# A search over the biaxial strain in the (001) plane for a target minimum direct gap of InBN2 (P-4m2)

We seek the biaxial strain in the (001) plane at which InBN2 (P-4m2) has a minimum direct gap of 0.71 eV. A deviation of 0.01 eV is accepted. The minimum direct gap is calculated with PBE+D3, using Quantum ESPRESSO. Only the settings -3, -2, -1 and 0 % can be computed. Values between them are not available.

A first calculation at 0 % yields 0.74 eV. The value from the first run is too high. That run used the outermost setting, so nothing lies further in that direction. We therefore turn to -1 %, and obtain 0.71 eV. This is within the tolerance. No further run is needed.